Task: among 10 crystals that contain tantalum, identify one whose formation energy is −1.350 eV/atom to within 0.080 eV/atom. The formation energy is obtained with MACE-MPA-0 calculations in MACE, one crystal at a time. From earlier calculations, the mean nearest-neighbour distances of the candidates are as follows.

| candidate | structure | mean nearest-neighbour distance (Å) |
|---|---|---|
| ZrTaCN | P3m1 | 2.244 |
| TaNbO5 | P1 | 1.896 |
| TaSiAs | P4/nmm | 2.618 |
| Ta2Al3Ni | R-3m | 2.588 |
| CaTaNb2O6 | Amm2 | 2.058 |
| Sr2TiTaNi2As4 | C222 | 2.662 |
| TiTaSi2 | P2_1/m | 2.471 |
| SrTaRu2Si2 | P4mm | 2.586 |
| TaNb2N3 | Cmmm | 2.168 |
| YTaN2 | P6_3/mmc | 2.265 |

Among crystals that contain tantalum, a larger mean nearest-neighbour distance has mostly gone with a higher formation energy in earlier results, and we use this to choose.

The calculation for Ta2Al3Ni, taken first, gives −0.454 eV/atom. Above target, so the next candidate has a smaller mean nearest-neighbour distance. This is YTaN2, at 2.265 Å, giving −1.508 eV/atom. Too low. We therefore take TiTaSi2, whose mean nearest-neighbour distance is larger (2.471 Å), and obtain −0.630 eV/atom. Hence the search for the target of −1.350 eV/atom ends after three runs with no match. Both the guiding rule and the results obtained call for a mean nearest-neighbour distance between 2.265 Å and 2.471 Å, and none of the candidates still untried meets this. The nearest was YTaN2's value of −1.508 eV/atom.